At which share of Br replaced by Cl does the volume per atom of CsPbBr3 (cubic perovskite) come to 36.65 Å³, within 0.20 Å³? Calculations with PET-OMAD-S+D3(BJ) in UPET 0.3.1 give the answer. Keep in mind that runs exist for 0, 33.3, 50, 83.3 and 100 % only.

We start at 33.3 %, which gives 37.31 Å³. Too high. Since one point says nothing about the direction, we make a second run at 50 %, which gives 36.51 Å³.

This is within the tolerance, so the search stops here. Between the runs, the value should pass exactly 36.65 Å³ at about 47.1 %, judging by interpolation.